Which of the crystals of space group R3m has the wanted minimum direct gap

Among 8 crystals of space group R3m, which one has a minimum direct gap of 2.31 eV, within 0.08 eV? Calculations with r2SCAN in VASP 6.6.1 check one candidate at a time. Earlier calculations provide the mean nearest-neighbour distance. The table shows it for each candidate.

```
candidate  mean nearest-neighbour distance (Å)
Al2Ga3P5                                 2.362
Al4B3As6N                                2.105
NaCSN                                    1.633
AlGa4Sb5                                 2.658
Al5B2As7                                 2.295
ScZnInO4                                 2.034
AlBP2                                    2.083
Al4AsP2N                                 2.205
```

Earlier results for crystals of space group R3m show that a larger mean nearest-neighbour distance mostly goes with a smaller minimum direct gap. We use this to choose.

1. We begin with AlBP2 and get 1.83 eV.
2. That is too low. So a crystal with a smaller mean nearest-neighbour distance is next: ScZnInO4, with 2.034 Å. It gives 2.30 eV.

The result meets 2.31 eV. This is the crystal we sought, found after two runs.